# Screening crystals that contain lanthanum by band gap

Using PBE+rVV10L in VASP, I calculated the band gap for one candidate at a time, to find which of 10 crystals that contain lanthanum reaches 1.6 eV within 0.1 eV. For the structures themselves, I relied on an earlier relaxation with PBEsol. The table below lists the mean atomic mass of each candidate, which was known beforehand:

```
candidate      structure  mean atomic mass (u)
KLaF4              P-6m2                    42
LaNbPb2O6          Fm-3m                    74
Ca2LaNbO6           Pmm2                    41
La2ScRuO6         P4/mmm                    52
La2Y2Sc3AlO12        P-4                    40
LaTaO4            Cmc2_1                    64
LaRu2P2           I4/mmm                    81
LaYAl2O6           I-42m                    38
LaFeO3              R-3c                    49
LaYSc2O6           I-42m                    41
```

To choose the next candidate, I relied on earlier results for crystals that contain lanthanum: those with a higher mean atomic mass mostly show a smaller band gap. The first candidate was LaTaO4, for which the band gap came out as 3.4 eV. That is too high, so I took a crystal with a higher mean atomic mass next: LaRu2P2, with a mean atomic mass of 81 u. It gave 0.0 eV. On a straight line through the two latest results, the target corresponds to a mean atomic mass of about 73 u. Among the remaining crystals, LaNbPb2O6 is closest at 74 u. It gave 1.6 eV. This is the crystal sought. The search took three runs in total.